The aim is to establish, by PBE calculations in VASP, the strain along [100] under uniaxial stress at which the volume per atom of FeCoB2 (P2_1/m) equals 7.904 Å³ to within 0.004 Å³. Calculations can only be run at the following settings: 0, +1, +2 and +3 %.

The initial run was made at 0 % and gave 7.852 Å³. It is known that stretching a crystal usually gives it more volume. As the present value is too low, the next run uses +2 %, which returns 7.905 Å³. The target is met at +2 %, with 7.905 Å³. The search took two runs. Interpolated between runs, the setting for exactly 7.904 Å³ is approximately +1.96 %.